# Matching a set electron affinity for Bi3SbTe6 (single layer) by varying the biaxial strain in its plane

Runs with PBEsol in VASP 6.6.1 are used to determine the biaxial strain in its plane at which Bi3SbTe6 (single layer) has an electron affinity of 4.49 eV, within 0.01 eV. The settings open to calculation are limited to 0, +0.5, +1 and +2 %.

The initial calculation, at 0 %, returns 4.42 eV. With the first result too low at an end of the range, only one side of the settings was left to try. Setting +0.5 % came next and yielded 4.49 eV. The result is within the tolerance, and no further runs are needed.